For Ta4NbC5 (R-3m) I look for the strain along [0001] under uniaxial stress that brings the mean nearest-neighbour distance to 2.233 Å, give or take 0.001 Å, using PBE in VASP. Runs are possible at -3, -2, -1 and 0 % only, so I have to work with those points.

Run 1, at 0 %, gives 2.236 Å.
The value so far is too high. Since stretching a crystal usually moves its atoms apart, I moved to -1 %, which gives 2.233 Å.
This is close enough to 2.233 Å, and the search ends.